The aim is to find the pressure at which NiSi2 (fluorite) has an electron mean free path at 300 K of 14.29 nm, to within 0.07 nm. Calculations use r2SCAN in the unnamed code. Calculations can be done at 0, 2, 4, 6 and 8 GPa only.

The first run, at 2 GPa, gives 14.60 nm. Too high. A second run at 4 GPa is needed to see the trend. It gives 14.97 nm. A straight line through the last two runs reaches the target at about 0.3 GPa. The nearest available setting is 0 GPa. It gives 14.25 nm. That is close enough to 14.29 nm. No further runs are needed.